### Finding the biaxial strain in the (001) plane that gives WMoO6 (P2_1/m) its wanted volume per atom

The task: find the biaxial strain in the (001) plane that gives WMoO6 (P2_1/m) a volume per atom of 14.411 Å³, within 0.020 Å³. We use PET-MAD-S 1.6 in UPET. Only the settings 0, +1, +2 and +3 % are available for a run, and the search stays within them.

At 0 %, the first calculation yields 14.079 Å³.

So far the value is too low. We know that stretching a crystal usually gives it more volume. This points to +1 % as the next setting, and it yields 14.232 Å³.

A linear estimate from the last two runs puts the target near +2.2 %. We run the nearest available setting, +2 %, and obtain 14.398 Å³.

That is close enough to the target of 14.411 Å³, and the search ends here.